Search among films with (11-20) faces for a chosen ionisation energy

Among 9 films with (11-20) faces, one is sought whose ionisation energy lies within 0.02 eV of 5.37 eV. Candidates are calculated one after the other, using revPBE+D3(BJ) in CP2K. The geometries used here come from an earlier relaxation with PBEsol. Below is the band gap for every candidate. These values were calculated earlier.

| candidate | crystal structure | film | band gap (eV) |
|---|---|---|---|
| ZnSiN2(11-20) | P3m1 | 6.1 Å | 1.38 |
| AlCuTe2(11-20) | P3m1 | 8.5 Å | 0.94 |
| LaLuCO(11-20) | R3m | 7.1 Å | 0.72 |
| Al5SbAs4(11-20) | R3m | 4.1 Å | 1.85 |
| GaIn3AsN3(11-20) | P3m1 | 3.6 Å | 1.47 |
| MgZnCd2S4(11-20) | P3m1 | 4.0 Å | 2.96 |
| GaAlAs2(11-20) | R3m | 6.0 Å | 0.28 |
| AlGa2In2P5(11-20) | R3m | 4.0 Å | 2.01 |
| CdTe(11-20) | wurtzite | 6.9 Å | 2.15 |

Within films with (11-20) faces, the ionisation energy is mostly higher where the band gap is larger. Earlier results show this trend. It guides which candidate comes next.

GaAlAs2(11-20) is calculated first. It gives 5.11 eV.

This is too low. A crystal with a larger band gap is next: LaLuCO(11-20), with 0.72 eV. It gives 2.38 eV.

The result for LaLuCO(11-20) moved away from the target, against the rule of thumb. The band gap is not all that counts. To bring the value up, the next candidate has a larger band gap: CdTe(11-20) (2.15 eV). The result is 5.36 eV.

That is close enough to 5.37 eV. This crystal is the one looked for.